# Adjusting biaxial strain in the (100) plane to reach a chosen mean nearest-neighbour distance in Ta5NbPtIr (Pmm2)

The task was to determine at which biaxial strain in the (100) plane Ta5NbPtIr (Pmm2) has a mean nearest-neighbour distance of 2.626 Å to within 0.002 Å. I answered it with r2SCAN runs in VASP. I can only run calculations at the following settings: -1, 0, +1 and +2 %.

Starting point: 0 %, result 2.642 Å. So far the result is too high. It is known that stretching a crystal usually moves its atoms apart. On that basis I continued with -1 %, which gave 2.627 Å. The result lies within the tolerance of the target, so no further runs are needed.